This search aims to identify, among 12 crystals of three elements, one whose net spin moment per atom equals 1.611 μB within 0.080 μB. The net spin moment per atom of each candidate is computed individually with PBEsol in VASP 6.6.1.

The table below lists the mean nearest-neighbour distance of each candidate, as obtained in earlier calculations.

```
candidate	mean nearest-neighbour distance (Å)
LaMn2Ag3 (P6/mmm)	2.79
Li4VH4 (I4/m)	1.91
SrRuO3 (I4/mcm)	2.09
ZrVO4 (Pc)	1.90
EuCuSb (P6_3/mmc)	2.79
Co3NiGe2 (Pm)	2.35
GdYTe2 (P-6m2)	3.08
Fe2PdPt (Pmmm)	2.65
NaVO2 (C2/m)	2.09
MgCrO2 (P4/mmm)	2.00
CrCuTe2 (P-3m1)	2.74
Co4NiRh (P3m1)	2.45
```

The choice of the next candidate is guided by earlier results for crystals of three elements, in which a larger mean nearest-neighbour distance is mostly accompanied by a larger net spin moment per atom.

The first crystal taken up is MgCrO2, and its net spin moment per atom is found to be 0.525 μB.

Since the value falls short of the target, the next candidate should have a larger mean nearest-neighbour distance. The calculation for Fe2PdPt, whose mean nearest-neighbour distance is 2.65 Å, gives 1.610 μB.

This satisfies the tolerance, so the crystal is the one sought. The search required two runs in total.